## Which of the crystals that contain tungsten has the wanted minimum direct gap

Which of 13 crystals that contain tungsten has a minimum direct gap of 1.043 eV, within 0.050 eV? We calculate the minimum direct gap one candidate at a time with LAK in VASP. Before the calculations, the structures were relaxed with rev-vdW-DF2.

Each candidate's mean atomic mass is given here:

| candidate | structure | mean atomic mass (u) |
|---|---|---|
| WMo3Se8 | P-6m2 | 92 |
| W3Se2S4 | Cm | 93 |
| WSnS4 | P-6m2 | 72 |
| WMo3Te8 | Imm2 | 124 |
| WMoTe4 | P-3m1 | 132 |
| W2Te2SeS | P3m1 | 122 |
| NbReW2Te8 | Pmm2 | 139 |
| WS2 | P6_3/mmc | 83 |
| WMo3S8 | P-6m2 | 61 |
| W3MoSe8 | P-6m2 | 107 |
| WMoSeS3 | R3m | 76 |
| WSiGe2O8 | P3 | 40 |
| W3MoTe8 | P-6m2 | 139 |

Among crystals that contain tungsten, mean atomic mass and minimum direct gap mostly move in opposite directions: a higher mean atomic mass tends to mean a smaller minimum direct gap. This guides our choice.

First candidate: NbReW2Te8, with 0.722 eV. Too low. Next is WMo3Te8, whose mean atomic mass is lower, at 124 u. The result is 1.038 eV. This is the crystal we wanted. We stop here.